**Matching a wanted minimum direct gap within a set of crystals that contain gallium**

Which of 15 crystals that contain gallium has a minimum direct gap of 1.99 eV, within 0.10 eV? The minimum direct gap is calculated for one candidate at a time, with PBE in FLEUR MaX-R8.1. All structures come from an earlier relaxation with PBEsol. All candidates have a known mean atomic mass. The table gives these values.

```
candidate	structure	mean atomic mass (u)
GaIn3Cd2O8	R-3m	55
AlGa2In2N5	R-3m	47
Sc4GaN5	I4/m	32
AlGaInN3	Imm2	42
Al2GaN3	P-3m1	28
Sc3GaN4	Cmmm	33
GaIn3AsP3	R3m	73
Ga4InP5	R3m	55
GaAlN2	P-6m2	31
Al2GaSb3	P3m1	81
GaBSbAs	R3m	69
YSc2GaN4	I4/mmm	38
ZnGaTlO4	R3m	58
AlGa2N3	P6_3mc	35
Al2GaInO6	R3	33
```

Earlier results for crystals that contain gallium show a trend. Those with a higher mean atomic mass mostly have a smaller minimum direct gap. We use this to guide the choice.

First, Al2GaSb3 is calculated. The result is 0.56 eV.

This is too low, so the next candidate has a lower mean atomic mass: GaIn3Cd2O8, with 55 u. It gives 1.12 eV.

The value falls short of the target. YSc2GaN4, whose mean atomic mass is lower at 38 u, is calculated next. It gives 0.51 eV.

The result for YSc2GaN4 moved away from the target, against the rule of thumb. So the mean atomic mass is not all that counts. The search goes on. Since the value is too low, we move to a lower mean atomic mass. The candidate is GaAlN2 (31 u), which gives 1.94 eV.

The value fits the target within the tolerance. The search ends after four runs.